## CoCl2 (single layer): choice of biaxial strain in its plane for a target film height

PBE calculations in Quantum ESPRESSO 7.5 are used to find the biaxial strain in its plane that gives CoCl2 (single layer) a film height of 2.657 Å. A result within 0.005 Å counts as a match. The choice of setting is limited to 0, +1.2, +2.4 and +3.6 %.

Starting at +1.2 % gives a value of 2.622 Å. The result is too low. With only one point, the direction is unknown. A second run at 0 % gives 2.659 Å. That is within the allowed distance from 2.657 Å. The search is complete.